The question is at which biaxial strain in its plane the band gap of GaSBr (single layer) reaches 1.49 eV, within 0.01 eV. Calculations with PBEsol in VASP answer it. The set of accessible settings is limited to -0.5, 0, +0.5 and +1 %.

The search starts at 0 %. The result is 1.42 eV. The value falls short of the target. One result does not fix the direction. A second run at +1 % yields 1.54 eV. The last two results define a straight line. It meets the target near +0.58 %. The next run is at +0.5 %, the nearest available setting, and gives 1.49 eV. The tolerance is met. The search concludes with three runs in total.